We are looking for a crystal among 13 crystals of space group P-6m2 that contain sulfur whose mean nearest-neighbour distance is 2.976 Å, to within 0.020 Å. Each candidate is calculated with r2SCAN in VASP, one after the other. The following table lists the mean atomic mass of each candidate, known before the search.

| candidate | mean atomic mass (u) |
|---|---|
| Zn2SeS | 60 |
| Ba2Na2CS | 61 |
| Ba2Au2CS | 119 |
| V2SiP2S2 | 37 |
| Ti4TeS3 | 52 |
| Sc2BeP2S | 32 |
| Y2BeP2S | 47 |
| Ca3SeS2 | 44 |
| Pb4Se3S | 137 |
| Pb6SeS5 | 124 |
| Ba2Cu2CS | 74 |
| V2SiS2N2 | 32 |
| Ba2Ag2CS | 89 |

Earlier results for crystals of space group P-6m2 that contain sulfur show that those with a higher mean atomic mass mostly have a larger mean nearest-neighbour distance. We use this to guide the choice of candidates.

For the first candidate, Ba2Ag2CS, the result is 2.710 Å. Too low. We therefore moved to a higher mean atomic mass and took Pb6SeS5, with 124 u. It yields 2.917 Å. A straight line through the last two results puts the target at a mean atomic mass of about 134 u. Of the remaining candidates, Pb4Se3S (137 u) comes nearest, and it gives 2.965 Å. The result lies close enough to 2.976 Å, which makes this crystal the one we wanted. The search ended after three runs.